I now ask what biaxial strain in the (0001) plane brings the minimum direct gap of Na3LiS4 (P-3m1) to 1.26 eV, allowing a tolerance of 0.01 eV. To find out, I carried out a series of PBEsol calculations in GPAW 26.7.0. Calculations are available only at the following settings: -2.4, -1.2, 0, +1.2 and +2.4 %.

A first calculation at 0 % yields 1.24 eV. That is too low, but from one point alone I cannot tell which direction raises it. I therefore tried +2.4 % and obtained 1.35 eV. The target thus lies between the results at 0 % and +2.4 %, so I tried +1.2 %, which lies between them. It gives 1.30 eV. No setting meets the tolerance. The target of 1.26 eV lies between the results for 0 % and +1.2 %, two neighbouring settings, but neither comes close enough. The nearer of the two is 0 %, with 1.24 eV, and a straight line between the two results reaches the target at about +0.4 %.